# Which strain along [11-20] under uniaxial stress gives Bi2Te3 (R-3m) the minimum direct gap we want?

For Bi2Te3 (R-3m), the aim is a minimum direct gap of 0.679 eV, within 0.002 eV. The question is what strain along [11-20] under uniaxial stress gets there, and RS-DDH calculations in VASP answer it. These values rest on structures that had already been relaxed with a different method, r2SCAN+D3(BJ). Not every setting is open to calculation. Runs can be carried out at -3, -1.5, 0, +1.5 and +3 % only.

At 0 %, the starting point, the result is 0.640 eV.

The value is below the target. With a single point the direction is unclear, so the next run is at -3 %, giving 0.680 eV. Close enough: the search is complete.